The question is at which pressure the mean nearest-neighbour distance of BaAl4 (I4/mmm) comes to 2.8579 Å, within 0.0030 Å. It is settled by r2SCAN calculations run in GPAW 26.7.0. Calculations are available at 0, 1, 2 and 4 GPa and at no other settings.

At 0 GPa the result is 2.8760 Å. Pressure usually brings the atoms closer together. With the current value too high, that points to 2 GPa, which gives 2.8411 Å.

A straight line through the last two runs reaches the target at about 1.0 GPa. The nearest available setting is 1 GPa, which gives 2.8578 Å. With 2.8578 Å at 1 GPa, the search ends after three runs.